Which strain along [001] under uniaxial stress gives NaBiO2 (C2/c) a volume per atom of 16.020 Å³, within 0.009 Å³? Runs with MACE-MPA-0 in MACE 0.3.16 settle the question. Calculations are available only at the following settings: -1.5, -0.75, 0, +0.75 and +1.5 %.

A first run is made at 0 %. It gives 15.958 Å³. The value so far is too low. Since stretching a crystal usually gives it more volume, the next run uses +1.5 %, which gives 16.046 Å³. Drawing a straight line through the last two results puts the target near +1.06 %. At +0.75 %, the nearest setting, the value is 16.002 Å³. Neither +0.75 % nor +1.5 % gives a result within the tolerance, although the target of 16.020 Å³ lies between their results and no setting exists between them. The closer of the two is +0.75 %, with 16.002 Å³. Linear interpolation puts the target near +1.06 %.